Candidates for a target minimum optical phonon frequency among crystals of space group R3m

This section searches 12 crystals of space group R3m for one with a minimum optical phonon frequency of 76.9 cm⁻¹ to within 4.0 cm⁻¹, calculating the minimum optical phonon frequency of each candidate in turn with PET-OMat-S in UPET.

Earlier calculations give the following values of the bulk modulus for the candidates.

| candidate | bulk modulus (GPa) |
|---|---|
| MgZn3CdTe5 | 38.7 |
| V2AlC | 168.3 |
| AlB4P4N | 154.6 |
| Pb7Se3S4 | 47.8 |
| Mn2FeCuSb2 | 89.9 |
| V2NiPtSi2 | 157.9 |
| Be2Cd5S7 | 57.8 |
| Li5AlAgSn | 36.0 |
| InNi2BiSb2 | 70.8 |
| HfVN2 | 175.8 |
| ZnHg4Te3S2 | 39.3 |
| Al3CoNi | 108.8 |

In earlier results for crystals of space group R3m, bulk modulus and minimum optical phonon frequency mostly rise together, with a higher bulk modulus corresponding to a higher minimum optical phonon frequency. Candidates are chosen accordingly.

Run 1: V2NiPtSi2, minimum optical phonon frequency 98.9 cm⁻¹. The value is above the target. The next candidate, AlB4P4N, has a lower bulk modulus (154.6 GPa) and gives 126.2 cm⁻¹. For AlB4P4N the value departs from the target despite its bulk modulus. Factors other than bulk modulus play a role, and the search goes on. Since the result exceeds the target, the search turns to Mn2FeCuSb2, whose bulk modulus is lower, at 89.9 GPa. Its result is 75.6 cm⁻¹. This crystal satisfies the tolerance for the target value 76.9 cm⁻¹, which ends the search after three runs.